For LiTaO3 (R3c), which biaxial strain in the (10-10) plane gives a minimum direct gap of 5.972 eV within 0.007 eV? Calculations with evGW0@r2SCAN in VASP 6.6.1 decide. Before these calculations, the structures had been relaxed with r2SCAN. Restriction: the setting is limited to -1.6, -0.8, 0, +0.8 and +1.6 %.

Starting at 0 %: 5.946 eV. The value is too low. One run does not give the direction, so a second run follows at −0.8 %: 5.958 eV. By a straight line through the last two points, the target lies at about −1.73 %. Next run at −1.6 %, the nearest possible setting, gives 5.976 eV. That meets the target of 5.972 eV within the tolerance, so no further run is needed.